We set out to find which of 15 crystals that contain indium has a band gap of 1.004 eV, within 0.090 eV, calculating the band gap with revPBE in GPAW for one candidate at a time. Earlier calculations have already given the mean nearest-neighbour distance for every candidate, and these values are collected in the following table.

| candidate | structure | mean nearest-neighbour distance (Å) |
|---|---|---|
| InAuPtSn | F-43m | 2.9931 |
| InAlSb2 | P-4m2 | 2.7631 |
| GaIn3N4 | Pm | 2.0958 |
| InCuTe2 | P-4m2 | 2.6966 |
| YSc2InN4 | P4mm | 2.2529 |
| Al2InN3 | I-4m2 | 1.9729 |
| InAlN2 | P3m1 | 1.9791 |
| InBAs2 | P-4m2 | 2.3139 |
| Al2GaInO6 | R3 | 1.9465 |
| GaInN2 | R-3m | 2.2272 |
| ZnIn2S4 | spinel | 2.4930 |
| AlInO3 | R3c | 1.9645 |
| InAs | wurtzite | 2.6917 |
| In2AsP | P-4m2 | 2.6286 |
| AlInAsP | R3m | 2.4673 |

The selection was guided by the trend seen earlier for crystals that contain indium, in which a larger mean nearest-neighbour distance mostly comes with a smaller band gap.

The search opened with Al2GaInO6, which gave 2.872 eV. This is too high, so we turned next to a crystal with a larger mean nearest-neighbour distance, namely InAs, whose mean nearest-neighbour distance is 2.6917 Å. It gave 0.000 eV. Drawing a straight line through the two most recent results points to a mean nearest-neighbour distance of roughly 2.4312 Å. Among the candidates left, AlInAsP lies closest, at 2.4673 Å, and its calculation returned 1.021 eV. That matches the target of 1.004 eV, and the search was complete.